### Finding the pressure that gives Zn2SeS (P3m1) a chosen minimum direct gap

For Zn2SeS (P3m1), we look for the pressure that gives a minimum direct gap of 2.803 eV, to within 0.005 eV. Each run is an HSE06 calculation in VASP. The atomic positions and cell shapes come from an earlier relaxation with PBEsol. We can carry out runs at 0, 0.5, 1, 1.5 and 2 GPa and at no other settings.

Our first calculation is made at 2 GPa. It gives 2.845 eV. An extreme setting was used first, and it produced a value above what we want. The search can only go one way from there. The next run, with 1 GPa, gives 2.793 eV. With the target between the values at 1 GPa and 2 GPa, the next setting is 1.5 GPa. There we find 2.819 eV. The search ends without a match. Of the two neighbouring settings 1 GPa and 1.5 GPa, whose results enclose 2.803 eV, 1 GPa comes closest with 2.793 eV, though still outside the tolerance. If we draw a straight line between the two results, it meets the target at about 1.19 GPa.